The goal: among 17 crystals that contain silicon, find a minimum direct gap of 3.57 eV. Within 0.10 eV is fine. The minimum direct gap comes from PBEsol, run in VASP 6.6.1, candidate by candidate. Each candidate has a known formation energy from earlier calculations. They are listed below.

```
candidate     structure  formation energy (eV/atom)
BeCu2SiSeS3          Cm                      -0.566
TiSiO4           Pmn2_1                      -2.941
HfSiGe2O8          P3m1                      -2.348
Si5Sn7               C2                       0.119
Si7Ge8Sn             Pm                       0.041
TiSiSn2O8          Cmm2                      -2.314
Mg2SiGeO6          C2/m                      -2.435
AlCuSi2O6          C2/c                      -2.505
ZnCdSi2Se6           R3                      -0.367
Li4SiCS6             C2                      -0.720
Cd2SiGeN4          P2_1                      -0.393
Ti5Pt5Si2Ge3        R3m                      -0.934
Si2PbC3          P6_3mc                       0.530
Si2GeSnO8          Cmmm                      -2.208
SiO2               Pbcn                      -2.771
Cd2Si2AsP3           C2                      -0.172
Zr2HfSi2GeN8         Cm                      -1.028
```

Earlier results on crystals that contain silicon tell us something. Formation energies and minimum direct gaps mostly move in opposite directions there. A higher formation energy points to a smaller minimum direct gap. That guides the search. First candidate: Si7Ge8Sn. Result: 0.23 eV. Below target. Next is SiO2, whose formation energy is lower, at -2.771 eV/atom. We get 5.59 eV. That's above the target. We go for a higher formation energy: Zr2HfSi2GeN8, with -1.028 eV/atom. Result: 0.87 eV. Linear estimate: a formation energy of about -2.025 eV/atom. Closest remaining: Si2GeSnO8, at -2.208 eV/atom. Value: 2.49 eV. That's below the target. We go for a lower formation energy: Mg2SiGeO6, with -2.435 eV/atom. Result: 3.63 eV. This crystal fits. The search ends here.